### Finding the share of Bi replaced by Sb that gives Bi6Te5Se (P3m1) a chosen volume per atom

At which share of Bi replaced by Sb does the volume per atom of Bi6Te5Se (P3m1) reach 31.49 Å³, within 0.20 Å³? We answer this with calculations using LDA in CP2K 2026.2. For this question, the set of allowed settings is fixed: 0, 16.7, 66.7, 83.3 and 100 %.

Run 1 is at 16.7 % and gives 31.96 Å³.
Too high. A single run does not say which way to change the setting, so the next run is at 83.3 %. It gives 30.53 Å³.
Between 16.7 % and 83.3 % the result passes the target. The run at 66.7 %, inside this range, gives 30.91 Å³.
Here the search stops without success. The closest result is 31.96 Å³, from 16.7 %. It is one of two neighbouring settings, 16.7 % and 66.7 %, whose results lie on either side of the target of 31.49 Å³. Neither is within the tolerance. A straight line between these two results meets the target at about 39 %.